Screening of crystals that contain zirconium for a chosen band gap

Which of 13 crystals that contain zirconium has a band gap of 3.890 eV, within 0.200 eV? To answer this, the band gap was calculated for one candidate at a time with G0W0@r2SCAN in VASP 6.6.1. Prior to computing the properties, each structure was relaxed with HSE06.

For each candidate, the known mean atomic mass is given in the following table.

```
candidate      structure  mean atomic mass (u)
ZrO2            P4_2/nmc                  41.1
Zr3SnO8             Immm                  43.4
Zr2HfTiS4O4           C2                  50.1
ZrO2              P2_1/c                  41.1
Ba4ZrHfTi2O12     I4/mmm                  55.3
Zr3TiO8            I-42m                  37.5
BaZrAl2O6            R32                  37.9
Li8ZrSnO8           Amm2                  21.9
Ca2ZrO4           I4/mmm                  33.6
ZrO2              rutile                  41.1
Zr2HfTiS6O2           C2                  52.8
Zr2HfTiS2O6           C2                  47.4
Zr2HfTiO8           C222                  44.7
```

Since, for crystals that contain zirconium, a higher mean atomic mass has mostly been found together with a smaller band gap, this trend served as a guide for the choice.

The search opens with Zr2HfTiO8, whose band gap comes out at 4.979 eV.

As the value is above the target, Zr2HfTiS6O2 is chosen next for its higher mean atomic mass of 52.8 u, and it gives 1.885 eV.

From a straight line through the two most recent results, the target corresponds to a mean atomic mass of roughly 47.6 u. The nearest remaining candidate, Zr2HfTiS2O6 (47.4 u), gives 2.888 eV.

At the end of the search, no candidate matched. The results so far, combined with the rule that guided the selection, narrow the expected mean atomic mass to values between 44.7 u and 47.4 u. No candidate left untried falls within these bounds. The closest result, 2.888 eV, was obtained for Zr2HfTiS2O6 over three runs in total.